## Tuning the density of MgTe (wurtzite) by pressure

The search concerns MgTe (wurtzite) and asks which pressure brings its density to 4.01 g/cm³, within 0.03 g/cm³. The answer is obtained from PET-MAD-S 1.6 calculations in UPET 0.3.1. Calculations are available only at 0, 1.5, 3 and 6 GPa.

The first run, at 6 GPa, gives 4.27 g/cm³. Because pressure raises the density, a value that is too high points to 3 GPa as the next setting. This run gives 4.02 g/cm³. This satisfies the tolerance. The search therefore ends, having required two runs in total.